Calculations with r2SCAN in VASP are used to determine the biaxial strain in the (001) plane at which RbNb2O5 (Cmmm) has a volume per atom of 12.41 Å³, to within 0.03 Å³. Calculations are available only at the following settings: -2.25, -1.5, -0.75 and 0 %.

The search opens with a run at −0.75 %, which gives 12.59 Å³. The current value is too high, and the physics offers a clear guide here: stretching a crystal usually gives it more volume. Following this, the search turns to −2.25 %, where the value is 12.25 Å³. The last two runs, joined by a straight line, point to roughly −1.54 %. At −1.5 %, the closest setting available, the value is 12.42 Å³. The value falls within the tolerance, and the search stops here, having used three runs.